At what uniaxial strain along z does the shortest interatomic distance of W (bcc) come to 2.809 Å (within 0.002 Å)? To find out, we ran PBE calculations in the unnamed code. The available settings are 0, +0.76, +5.02 and +5.38 %, and no others can be run.

At 0 %, the first calculation gives 2.757 Å. Given that stretching a crystal usually moves its atoms apart, and with the last value too low, the search moves on to +0.76 %. That run gives 2.764 Å. A straight line through the last two runs reaches the target at about +5.65 %. The nearest available setting is +5.38 %, which gives 2.808 Å. With that, the result is inside the tolerance and no further runs are needed.